The question: at which biaxial strain in its plane does the maximum zone-centre phonon frequency without LO shift of CuSnO2 (single layer) reach 501 cm⁻¹, within 4 cm⁻¹? Calculations with PET-OMAD-S in UPET answer it. Only the settings 0, +0.75, +1.5 and +2.25 % are open to us.

The first run, at +2.25 %, gives 493 cm⁻¹. The search starts at the edge of the range of settings. That first value is already too low. So every remaining candidate lies on one side. Next comes +1.5 %. The result is 515 cm⁻¹. The target, 501 cm⁻¹, falls between the results for +1.5 % and +2.25 %. These two settings are neighbours. Neither run comes within the tolerance. +2.25 % is closest, with 493 cm⁻¹. Linear interpolation puts the target at about +1.98 %.